To find the isotropic strain at which Mg2Sn (Fm-3m) has a volume per atom of 24.4 Å³ (within 0.1 Å³), I ran a series of PBEsol calculations with the unnamed code. Only -3, -2.5, -2, -1.5, -1, -0.5, 0, +0.5, +1, +1.5, +2 and +3 % are available as settings for the runs.

At 0 %, the first result is 25.6 Å³. At this point the result is too high. We know that a stretched lattice has more volume per atom, so the search moves to -1 %, and that run gives 24.8 Å³. A linear estimate from the last two results points to roughly -1.50 %. Running at -1.5 %, the nearest setting to that, gives 24.5 Å³. This is close enough to the target of 24.4 Å³, and the search ends after three runs.